Worked exercise: using r2SCAN+D3(BJ) in VASP 6.6.1, determine the thickness of a film with (0001) faces for which the electron affinity of SiO2 (P3_221) equals 4.241 eV to within 0.008 eV. The crystal structures had been relaxed beforehand with r2SCAN. We are restricted to the settings 7.3, 9.1, 10.9 and 12.7 Å, since runs are possible at these and at no others.

The first run, at 7.3 Å, gives 4.447 eV.

The opening run, at an extreme setting, gave too high a value. That leaves settings on a single side. Next is 10.9 Å, with a result of 4.239 eV. This is within the tolerance, so the search stops here.